Biaxial strain in the (10-10) plane needed for a given strain normal to the plane of KSnAs (P6_3mc)

Which biaxial strain in the (10-10) plane gives KSnAs (P6_3mc) a strain normal to the plane of -1.1 %, within 0.1 %? Runs with r2SCAN in VASP 6.6.1 are used to find it. Runs are available only at -2, -1, +1 and +2 %.

The first setting is -1 %. It gives 0.6 %. The last result was too high. The next setting was chosen on the side indicated by a known effect. That effect is that a crystal that is stretched in a plane usually gets thinner across it. With +1 %, the value is -0.5 %.

From a straight line through the last two runs, the target lies at about +2.1 %. At +2 %, the nearest setting, the result is -1.1 %. The search finished after three runs. The last result is within the tolerance.